We seek the thickness of a film with (11-20) faces at which CoAg (WC type) has a surface energy of 0.95 J/m² (tolerance 0.01 J/m²). The surface energy is calculated with PET-OMat-S, using UPET. We may carry out runs at 5.3, 6.7, 8 and 9.3 Å and at no intermediate or additional settings.

Starting at 8 Å, the calculation gives 0.85 J/m². Since the result falls short of the target and one run gives no direction, we next try 9.3 Å and obtain 0.81 J/m². Wrong direction. The next run is on the other side, at 6.7 Å, and gives 0.95 J/m². This is within the tolerance of the target, so the search ends here.